At which pressure does the lattice parameter c of Nb2Pb4O9 (P-3m1) reach 7.94 Å, within 0.02 Å? Calculations with r2SCAN in VASP answer this. Only the settings 0, 2, 4 and 8 GPa are available for the runs, so the answer has to be one of these.

We start at 0 GPa. The result is 8.12 Å. The value so far is too high. Since pressure usually shortens the lattice parameters, the next setting to try is 2 GPa, which gives 8.05 Å. From a straight line through the two latest points, the target should be near 5.1 GPa. At 4 GPa, the nearest possible setting, we get 7.99 Å. The direction was right, the step too short. A run at 8 GPa, further in the same direction, gives 7.88 Å. Since 4 GPa and 8 GPa are neighbouring settings whose results enclose the target of 7.94 Å, and neither result falls within the tolerance, no available setting meets the target. We report 4 GPa, which comes closest with 7.99 Å. A straight line between the two results puts the target at about 5.8 GPa.